The magnetocrystalline anisotropy per volume of AlFe3 (Fm-3m) as a function of strain along [110] under uniaxial stress

We ask at which strain along [110] under uniaxial stress the magnetocrystalline anisotropy per volume of AlFe3 (Fm-3m) reaches 0.153 MJ/m³, within 0.010 MJ/m³. LDA calculations in the unnamed plane-wave code answer this. Calculations are available only at -0.75, 0, +0.75 and +1.5 %.

At 0 %, the result is 0.000 MJ/m³. Too low so far. With one run, the way is unclear. We test -0.75 %, which gives -0.079 MJ/m³.

A straight line through the last two runs reaches the target at about +1.45 %. The nearest available setting is +1.5 %. It gives 0.157 MJ/m³. The result lies within the tolerance. The search ends after three runs.